This section looks for a crystal among 10 crystals of space group I4/mmm that contain carbon whose mean nearest-neighbour distance is 2.22 Å, give or take 0.01 Å. Candidates are calculated one by one with HSE06 in the unnamed code. The candidates and their known mean atomic mass are as follows.

| candidate | mean atomic mass (u) |
|---|---|
| Hf2TiC3 | 73.5 |
| Nb2MoCN2 | 53.6 |
| Ti3WC4 | 46.9 |
| Hf3C2N | 95.6 |
| ZrHf2C3 | 80.7 |
| Ti4CN2 | 33.1 |
| Zr3C2N | 52.0 |
| Ti3C2N | 30.3 |
| TiNb2CN2 | 45.6 |
| Ti3VC4 | 30.3 |

Earlier results for crystals of space group I4/mmm that contain carbon show that those with a higher mean atomic mass mostly have a larger mean nearest-neighbour distance, which helps guide the choice here. We begin with ZrHf2C3, whose mean nearest-neighbour distance comes out as 2.32 Å. That is too high, so we turn to a crystal with a lower mean atomic mass: Nb2MoCN2, whose mean atomic mass is 53.6 u. It gives 2.12 Å. A linear estimate from the last two results points to a mean atomic mass near 67.2 u. The nearest remaining candidate is Hf2TiC3, at 73.5 u, which yields 2.21 Å. That meets the target: Hf2TiC3 gives 2.21 Å, after three runs in total.